Among 12 crystals of space group Pmm2 that contain nitrogen, one with a density of 13.009 g/cm³ within 0.300 g/cm³ is sought. Candidates are calculated one after the other with PBE using VASP.

Values of the mean atomic mass, available beforehand for every candidate, are collected in the table below.

```
candidate   mean atomic mass (u)
HfTi2NbN4                  52.89
Sc3InN4                    38.21
Al3Ga3Sb5N                 76.08
AlGaSbN                    58.12
TaVN2                      64.98
Ta3NbN4                    86.47
Y2Sc3Al3N8                 31.61
TaVCN                      64.48
W5MoN6                     91.60
YScAl2N4                   30.48
Ti2WMoCN                   66.92
GaIn5N6                    60.66
```

Earlier results for crystals of space group Pmm2 that contain nitrogen show that those with a higher mean atomic mass mostly also have a higher density. This tendency guides the choice of candidates here. Starting with TaVCN, the calculated density is 10.528 g/cm³. To raise the result, a candidate with a higher mean atomic mass is selected, namely Al3Ga3Sb5N (76.08 u). It yields 4.777 g/cm³. The result for Al3Ga3Sb5N moved away from the target, contrary to the rule of thumb, which shows that the mean atomic mass is not the only factor. Since the result falls short of the target, the next candidate is chosen with a higher mean atomic mass. This is W5MoN6, with a mean atomic mass of 91.60 u, and its calculation yields 14.649 g/cm³. A straight line through the last two results places the target at a mean atomic mass of about 89.02 u. Of the remaining candidates, Ta3NbN4 comes nearest, with 86.47 u, and it gives 13.124 g/cm³. As this value is within the tolerance of the target, the search is concluded, and this crystal is the one sought.